Target: band gap of 5.0 eV, tolerance 0.2 eV. Candidates: 13 crystals that contain manganese. Method: HSE06. Program: VASP. Calculations are made one candidate at a time. Prior to these calculations, all structures were relaxed with PBEsol. For guidance, the previously known mean atomic mass of each candidate is listed.

\begin{tabular}{lrr}
\hline
candidate & structure & mean atomic mass (u) \\
\hline
SrMn2As2 & P-3m1 & 69.47 \\
Sr2TiMnO6 & Fm-3m & 37.40 \\
CaMn2P2 & P-3m1 & 42.38 \\
MnCr3Se4 & P2/m & 65.85 \\
MnTe & I-4m2 & 91.27 \\
MgMn3Te4 & P-43m & 87.44 \\
MnZnS2 & Cm & 46.11 \\
MnFePb4Te2Se4 & P3m1 & 125.89 \\
MnS & Cmc2\_1 & 43.50 \\
CaMn2Bi2 & P-3m1 & 113.58 \\
MgMnF4 & Cmmm & 25.87 \\
ZrMnO3 & R-3 & 38.83 \\
La2MnNiO6 & R-3 & 48.74 \\
\hline
\end{tabular}

For crystals that contain manganese, earlier results indicate that mean atomic mass and band gap mostly move in opposite directions: a higher mean atomic mass goes with a smaller band gap. This relation is used to select candidates.

The search begins with MnCr3Se4, which gives 0.0 eV. The value is too low. MgMnF4, with its lower mean atomic mass of 25.87 u, is calculated next and yields 5.0 eV. MgMnF4 meets the target with 5.0 eV. The search required two runs.